Identifying, among crystals that contain arsenic, a crystal with a given maximum zone-centre phonon frequency without LO shift

Which of 11 crystals that contain arsenic comes to a maximum zone-centre phonon frequency without LO shift of 446.67 cm⁻¹, within 9.00 cm⁻¹, was determined through successive PBE calculations in VASP, one candidate per run. The bulk modulus of each candidate is known from earlier calculations and is listed in the following table.

```
candidate,structure,bulk modulus (GPa)
AlGaIn2As4,Pmm2,54.5
Al4SbAs3,Pmm2,61.8
Ga3InSb2As2,Amm2,48.2
Al5As2P3,I-4m2,76.4
Na6BiAs,P-6m2,19.5
Al2InAsP2,P3m1,68.6
Ga2In3As3P2,R3m,55.8
CaCdAsBr,Pmm2,17.4
Ba2Li2AsP,Pmm2,36.0
Al2GaSb2As,Pm,52.3
OsAsP,Pmn2_1,186.9
```

The choice was guided by earlier results for crystals that contain arsenic, in which a higher bulk modulus usually accompanied a higher maximum zone-centre phonon frequency without LO shift.

For CaCdAsBr, the first crystal calculated, the maximum zone-centre phonon frequency without LO shift is 234.78 cm⁻¹. Too low a value calls for a higher bulk modulus, so Al5As2P3, with 76.4 GPa, follows and gives 450.74 cm⁻¹. Its result meets the target of 446.67 cm⁻¹ within the tolerance, which identifies it as the crystal sought.